Finding the strain along [100] under uniaxial stress that gives CdHg2Te3 (C2) a desired volume per atom

We want to find the strain along [100] under uniaxial stress at which CdHg2Te3 (C2) has a volume per atom of 33.68 Å³, to within 0.01 Å³, using MACE-MPA-0 calculations in MACE. Calculations are available only at the following settings: -1.5, 0, +1.5 and +3 %.

We begin at 0 % and obtain 33.70 Å³.

With the result too high, we can rely on a simple physical fact: stretching a crystal usually gives it more volume. The setting that this suggests next is -1.5 %, and it gives 33.68 Å³. That is close enough to the target of 33.68 Å³, and the search stops.